You vary the strain along [110] under uniaxial stress for RbCl (CsCl type) until its volume per atom comes to 29.699 Å³ within 0.030 Å³. The calculations run in VASP 6.6.1 with PBEsol. For this task, you pick your runs from 0, +1.2, +2.4 and +3.6 % and from nothing else.

Run one uses +3.6 % and returns 29.900 Å³. The current value is too high. From physics we know that stretching a crystal usually gives it more volume, so +2.4 % is the sensible next choice. It yields 29.708 Å³. This lies within the tolerance, so the search stops.